A series of PET-OMat-S calculations in UPET was undertaken to establish the biaxial strain in the (001) plane at which the volume per atom of FeNi (Cm) lies within 0.02 Å³ of 11.35 Å³. Runs are possible at -2, -1, 0, +1 and +2 % and at no other settings.

The initial run was made at 0 % and produced 11.24 Å³. Because stretching a crystal usually gives it more volume, a value that is too low indicates which side of the range to pursue. The run at +2 % was chosen on that basis and yields 11.44 Å³. On a straight-line estimate through the last two results, the target lies at about +1.1 %. The next run was therefore made at +1 %, the nearest possible setting, and gave 11.34 Å³. This value agrees with the target of 11.35 Å³ within the tolerance, and the search ends here.

A summary of every run described above follows, listed in the order in which the runs were completed.

| strain (%) | volume per atom (Å³) |
|---|---|
| 0 | 11.24 |
| 2 | 11.44 |
| 1 | 11.34 |